Which of 11 crystals that contain silicon has an effective electron mass of 1.669 mₑ within 0.060 mₑ? To answer this, the effective electron mass was calculated candidate by candidate using TASK in GPAW. The structures used in these calculations had previously been relaxed with r2SCAN.

The candidates and their minimum direct gaps, as obtained in earlier calculations, are as follows.

```
candidate	structure	minimum direct gap (eV)
ScNbSi2O8	I-4m2	3.904
SiGeSn2O8	Cmm2	3.165
SiGe3O8	Cmmm	3.937
Ca2SiGeN4	I-4	5.430
GaAuSiSe4	I-4	2.174
SnSiO4	P2_1/c	3.896
Hf2SiSnO8	I-4m2	5.230
Mg2SiGeN4	I-4	5.049
ZrSiO4	P2_1/c	3.950
TiSiO4	P2_1/c	2.337
GaAgSiSe4	I-4	3.095
```

For crystals that contain silicon, earlier results indicate that the effective electron mass tends to be larger when the minimum direct gap is larger. This was used to select the next candidate.

The calculation for SnSiO4, taken first, yields 0.363 mₑ. Too low. Moving to a larger minimum direct gap, the next candidate is Ca2SiGeN4 (5.430 eV), which yields 1.709 mₑ. This crystal is the one sought, and the search ends after two runs.